We wanted to find the pressure at which Mg3PbS4 (R3m) had a lattice parameter c of 41.96 Å, give or take 0.04 Å. For that we ran PBE in VASP. Only the settings 0, 1, 2, 3 and 4 GPa are admissible for the calculations.

We opened with a run at 0 GPa. It returned 42.76 Å. At this point the value was too high. We knew that pressure usually shortens the lattice parameters, so we moved to 1 GPa, which gave 42.52 Å.

From the last two runs, a linear estimate gave about 3.3 GPa. We could not run exactly there, so we took 3 GPa and got 42.12 Å. We drew a straight line through the last two points, which hit the target near 3.8 GPa. We ran at 4 GPa, the closest setting we had, and got 41.95 Å. This result was close enough to the target of 41.96 Å, and the search ended after four runs.

To keep track, we put all of those runs into one table, in the order we ran them.

```
pressure (GPa)  c (Å)
0               42.76
1               42.52
3               42.12
4               41.95
```